For NbN (WC type), the shear strain between [11-20] and [0001] is varied until the mean nearest-neighbour distance equals 2.236 Å within 0.002 Å. Each run uses optB88-vdW in CP2K 2026.2. The available settings are restricted to 0, +1.2, +2.4 and +3.6 %.

At 0 %, the first calculation yields 2.247 Å. The first run used the outermost setting and gave a value that is too high. Only settings on one side remain, so the next run uses +2.4 %. It gives 2.225 Å.

The last two runs define a straight line that meets the target at about +1.2 %. At +1.2 %, the nearest setting available, the result is 2.236 Å. With this result inside the tolerance of the target, the search is complete.